For Si5Ge6Sn (C2), the strain along [010] under uniaxial stress is sought at which the mean nearest-neighbour distance comes to 2.4686 Å (within 0.0004 Å). Calculations with GFN1-xTB in tblite were used for this. It should be kept in mind that calculations are possible at 0, +1, +2 and +3 % and at no other settings.

The initial run was done at 0 % and yields 2.4658 Å. The value so far is too low. Since stretching a crystal usually moves its atoms apart, the next run uses +1 %, which gives 2.4685 Å. This falls within the tolerance, so the search is complete after two runs.